The aim is to find the thickness of a film with (10-10) faces at which Ti4Al2CN (P-3m1) has a mean nearest-neighbour distance of 2.227 Å, to within 0.002 Å. Calculations use PBEsol in VASP. Calculations can be done at 5.2, 7.8, 10.4 and 13 Å only.

First run: 13 Å, giving 2.233 Å. The search started at an end of the range. That result is too high. The remaining settings all lie on one side. We run 7.8 Å next and obtain 2.211 Å. The results at 7.8 Å and 13 Å bracket the target. We run at 10.4 Å and get 2.226 Å. The target is met within the tolerance, and the search is complete.